## Search among crystals that contain calcium for a wanted density

One candidate at a time, the density is calculated with PET-OMAD-S in UPET until one of 13 crystals that contain calcium gives 3.541 g/cm³ within 0.200 g/cm³.

Each candidate's mean atomic mass is already available:

| candidate | mean atomic mass (u) |
|---|---|
| CaBr2 (Pnnm) | 66.6 |
| CaH2 (fluorite) | 14.0 |
| Ca3Ga3GeSn2H3 (R3) | 53.5 |
| CaLa2Hf (P-3m1) | 124.1 |
| CaLa (P4/mmm) | 89.5 |
| BaCaPd4Sb4 (I4/mmm) | 109.0 |
| CaYGeH (P-6m2) | 50.7 |
| Ca2SnPb3Sb2 (P-4m2) | 133.0 |
| Ca3MgO4 (Pm-3m) | 26.1 |
| Ca2TiSnO6 (Pmm2) | 34.3 |
| CaNi2P2 (I4/mmm) | 43.9 |
| CaAlSiH (P3m1) | 24.0 |
| CaZn2BiSb (Pmmm) | 100.3 |

Guide for the search: in crystals that contain calcium, earlier results pair a higher mean atomic mass mostly with a higher density.

Starting with Ca2TiSnO6, the density comes out as 4.541 g/cm³. The result is too high. The next candidate is CaAlSiH, with a lower mean atomic mass of 24.0 u. It gives 2.387 g/cm³. From a linear estimate the target lies at a mean atomic mass of about 29.5 u. Ca3MgO4, with 26.1 u, comes nearest of those left and gives 3.418 g/cm³. This crystal is the one sought. Search complete.